The aim was to find the biaxial strain in the (0001) plane at which the effective electron mass of YSc2In2N5 (R3m) reached 0.586 mₑ, within 0.005 mₑ. Calculations with WC in SIESTA 5.4.2 were used. All structures were taken from prior relaxations with PBE. Runs were possible only at -3, -1.5, 0, +1.5 and +3 %.

The first run, at 0 %, gave 0.533 mₑ.

Since the result was too low and the direction was not yet known, a run at -1.5 % was added. It returned 0.516 mₑ.

A straight line through the last two runs reached the target at about +4.7 %. The nearest available setting, +3 %, gave 0.587 mₑ.

This was close enough to 0.586 mₑ to end the search. In total it took three runs.